This search seeks the strain along [001] under uniaxial stress at which the minimum direct gap of Si2Ge (I-4m2) equals 0.71 eV within 0.02 eV, computed with PBE in GPAW 26.7.0. Calculations are available only at -2, -1, 0, +1 and +2 %.

The run at 0 % returns 0.62 eV.

The result lies below the target. To find the direction, we calculate at +2 % and obtain 0.71 eV. This meets the target of 0.71 eV within tolerance, ending the search after two runs.